Here we search 11 films that contain aluminium for one whose ionisation energy comes to 5.412 eV within 0.070 eV. Calculations with LDA in CP2K are run for one candidate at a time. Keep in mind that a different method, PBEsol, was used to relax the crystal structures before these calculations were done.

For each candidate, the band gap is known from previous calculations. These values are collected here.

```
candidate           crystal structure    film  band gap (eV)
Al4InAs2P3(100)                  Imm2   6.0 Å           0.23
Al3InBi3As(010)                    Cm   8.9 Å           0.69
Al3In2As5(100)                   Imm2   8.3 Å           1.14
Al5As4P(100)                      I-4   8.9 Å           0.22
ScAlGaN3(110)                    I4mm   8.6 Å           1.54
AlAs(10-10)                  wurtzite  13.9 Å           1.46
Ga3AlN4(010)                       Cm   6.3 Å           2.06
Al2PN(11-20)                     P3m1   3.5 Å           2.60
TiAlN2(11-20)                    P3m1   6.3 Å           0.37
Al2Ga2InAs5(11-20)                R3m   8.1 Å           1.02
AlGaO3(0001)                      R-3   8.8 Å           3.65
```

Our choice was guided by earlier results for films that contain aluminium, which show that those with a larger band gap mostly also have a higher ionisation energy.

Our first choice is Al2PN(11-20), with a calculated ionisation energy of 5.875 eV. We need to bring the value down, so the next crystal should have a smaller band gap. We pick Ga3AlN4(010) (2.06 eV) and get 6.233 eV. Against the rule of thumb, Ga3AlN4(010) takes us further from the target. The band gap is clearly not the whole story, but the search goes on. Since we are above the target, we look for a smaller band gap. For Al3In2As5(100) it is 1.14 eV, and the result is 5.300 eV. A linear estimate from the last two results points to a band gap of roughly 1.25 eV. Among the crystals not yet calculated, AlAs(10-10) is nearest at 1.46 eV, and we obtain 5.411 eV. With this result the crystal meets the requirement, and the search stops.